### Adjustment of the mean nearest-neighbour distance of SrGaGeH (P3m1) by variation of the share of Ge replaced by Si

The mean nearest-neighbour distance of SrGaGeH (P3m1) is to be brought to 2.1129 Å, within 0.0006 Å, by choice of the share of Ge replaced by Si. Runs at several settings are calculated with PET-OMAD-S in UPET 0.3.1. No settings other than 0, 33.3, 66.7 and 100 % are accessible for the runs.

The search is started at 100 %, where 2.1008 Å results.

Too low a value was returned by the first run, made at an extreme setting. This left settings on a single side, of which 33.3 % was taken next. It gave 2.1076 Å.

The value moved toward the target without reaching it. Going further, to 0 %, gives 2.1128 Å.

Since the tolerance is satisfied, the search stops at this point, after three runs.

The runs described in this section are listed below in chronological order.

\begin{tabular}{lr}
\hline
share replaced (\%) & mean nearest-neighbour distance (Å) \\
\hline
100 & 2.1008 \\
33.3 & 2.1076 \\
0 & 2.1128 \\
\hline
\end{tabular}